Using VASP 6.6.1 with PBE, we search for the pressure at which the lattice parameter c of Re3B (Cmcm) equals 7.264 Å, allowing 0.004 Å. Runs can be performed at 0, 4, 8 and 12 GPa, but not at any intermediate setting.

At 0 GPa, the first result is 7.346 Å.

So far the value is too high. We know that pressure usually shortens the lattice parameters, so the search continues with 4 GPa and obtains 7.317 Å.

A straight line through the last two runs reaches the target at about 11.3 GPa. The nearest available setting, 12 GPa, gives 7.265 Å.

The result falls within the tolerance, and no further runs are needed.